Calculations with vdW-DF-cx in VASP 6.6.1 were used to find the biaxial strain in the (10-10) plane at which Se (P3_221) has an in-plane stress of −1.1 GPa, within 0.1 GPa. Calculations are available only at -1.6, -0.8, +0.8 and +1.6 %.

The initial run at −0.8 % resulted in −0.5 GPa. So far the result is too high. It is known that more stretching needs more tensile stress. The search therefore moves to −1.6 %. There the value is −1.1 GPa. This lies within the tolerance of the target value. No further runs are needed.